# Finding the biaxial strain in the (001) plane at which Fe6SiGe (P4/mmm) has a desired strain normal to the plane

Using VASP 6.6.1 with PBEsol, we searched for the biaxial strain in the (001) plane that brought the strain normal to the plane of Fe6SiGe (P4/mmm) to -3.51 %, within a tolerance of 0.30 %. Only the settings -2, -1, +1 and +2 % were available for the calculations.

We started at +1 % and obtained -1.66 %. It is known that a crystal that is stretched in a plane usually gets thinner across it. As the current value was too high, +2 % was tried next and yielded -3.50 %. The target of -3.51 % was thus met within the tolerance, and no further runs were made.